## Following the volume per atom of Mg2Zn3O5 (R3m) as the biaxial strain in the (10-10) plane changes, up to the target value

Here the task is to find which biaxial strain in the (10-10) plane gives Mg2Zn3O5 (R3m) a volume per atom of 11.950 Å³, within 0.020 Å³, and MACE-MPA-0 calculations in MACE do the work. Now, runs can be done at -3, -2, -1 and 0 %, but not at any other setting.

First we try 0 %. That gives 12.332 Å³. What we have so far is too high. Physics helps here: stretching a crystal usually gives it more volume. Following that, the next setting is -1 %, and it gives 12.205 Å³.

Drawing a straight line through the last two points puts the target near -3.0 %, so we go to -3 %, the closest available setting, and get 11.952 Å³. So -3 % is the setting we were after, with 11.952 Å³ against a target of 11.950 Å³. That took three runs.